Among 12 films with (001) faces that contain silicon, one with an ionisation energy of 5.1 eV, within 0.2 eV, was sought. The ionisation energy was calculated for one candidate at a time with Quantum ESPRESSO 7.5 at the PBEsol level.

Values of band gap from earlier calculations are collected below for all candidates.

<table>
<tr><th>candidate</th><th>crystal structure</th><th>film</th><th>band gap (eV)</th></tr>
<tr><td>Al2SiO5(001)</td><td>Cmcm</td><td>13.6 Å</td><td>4.9</td></tr>
<tr><td>TiSiO4(001)</td><td>P2/c</td><td>4.5 Å</td><td>1.5</td></tr>
<tr><td>SiGeO4(001)</td><td>P2_1</td><td>14.0 Å</td><td>2.7</td></tr>
<tr><td>SrCaSi(001)</td><td>Pnma</td><td>18.0 Å</td><td>0.3</td></tr>
<tr><td>Si3Ge(001)</td><td>P2/m</td><td>20.1 Å, H-capped</td><td>0.4</td></tr>
<tr><td>Si(001)</td><td>C2/m</td><td>11.0 Å, H-capped</td><td>1.0</td></tr>
<tr><td>LiInSi2O6(001)</td><td>C2/c</td><td>7.6 Å</td><td>1.6</td></tr>
<tr><td>Al2Ga2SiO8(001)</td><td>C2/m</td><td>7.4 Å</td><td>1.7</td></tr>
<tr><td>NaScSi2O6(001)</td><td>C2/c</td><td>10.3 Å</td><td>2.4</td></tr>
<tr><td>BaSiN2(001)</td><td>Cmce</td><td>7.6 Å</td><td>1.8</td></tr>
<tr><td>SiGe(001)</td><td>C2/m</td><td>13.4 Å, H-capped</td><td>0.9</td></tr>
<tr><td>SiO2(001)</td><td>P4_12_12</td><td>10.6 Å</td><td>3.7</td></tr>
</table>

Among films with (001) faces that contain silicon, a larger band gap has mostly been found together with a higher ionisation energy in earlier results. The choice of the next candidate is guided by this.

For Al2SiO5(001), calculated first, the result was 7.8 eV.

Since the last result was too high, a candidate with a smaller band gap was taken. For SiGeO4(001) (2.7 eV), 8.1 eV was obtained.

The result for SiGeO4(001) moved away from the target, contrary to the rule of thumb. The band gap is therefore not the only factor, and the search was continued. A result above the target was obtained, so Si3Ge(001) was selected, having a smaller band gap of 0.4 eV. The calculation gave 4.3 eV.

Drawing a straight line through the previous two results pointed to a band gap of about 0.9 eV. Among those left, SiGe(001) (0.9 eV) was closest. Its result was 4.7 eV.

A linear estimate from the last two results indicated a band gap of about 1.4 eV. The nearest remaining candidate, TiSiO4(001) (1.5 eV), yielded 5.9 eV.

A linear estimate from the last two results placed the target at a band gap of about 1.1 eV. The nearest candidate left was Si(001) (1.0 eV), which gave 5.0 eV.

This crystal is therefore the one that was sought, and the search is ended.